At which pressure does the lattice parameter a of LiSbS2 (Pmmm) come to 3.41 Å, within 0.01 Å? I settle this with PBEsol calculations in VASP. I can run the calculations only at the following settings: 0, 2, 4 and 8 GPa.

The first run, at 8 GPa, gives 3.26 Å.

So far the value is too low. It is known that pressure usually shortens the lattice parameters. I therefore choose 4 GPa as the next setting and obtain 3.35 Å.

From a straight line through the last two results, I expect the target near 1.3 GPa. At 2 GPa, the nearest setting I can use, the result is 3.41 Å.

With this the target is met, and I close the search after three runs.